Using r2SCAN in VASP, I searched for the biaxial strain in the (0001) plane at which MnFe2 (CdI2 type) has a volume per atom of 9.87 Å³, within 0.03 Å³. My runs can be set up at -4.5, -3, -1.5 and 0 % and nowhere else.

The first run, at -3 %, gives 9.65 Å³. So far the value is too low. Since stretching a crystal usually gives it more volume, I moved to -1.5 %, which gives 9.87 Å³. With this result the search is finished, after two runs in total.